# Locating the biaxial strain in the (0001) plane at which VBiSe4 (P-6m2) reaches the wanted density

Task for VBiSe4 (P-6m2): tune the biaxial strain in the (0001) plane until the density hits 6.891 g/cm³, within 0.005 g/cm³. All runs use PBE+D3(BJ) in the unnamed plane-wave code. The only settings we can calculate are 0, +0.5, +1 and +1.5 %.

At 0 % the calculation returns 6.934 g/cm³.

The value so far is too high. Since stretching a crystal usually lowers its density, the next run moves to +1 %, which gives 6.859 g/cm³.

A straight line through the last two runs reaches the target at about +0.57 %. The nearest available setting is +0.5 %, and it gives 6.893 g/cm³.

The result falls within the tolerance, and the search ends.

The following table collects the runs above in chronological order.

```
strain (%)	density (g/cm³)
0	6.934
1	6.859
0.5	6.893
```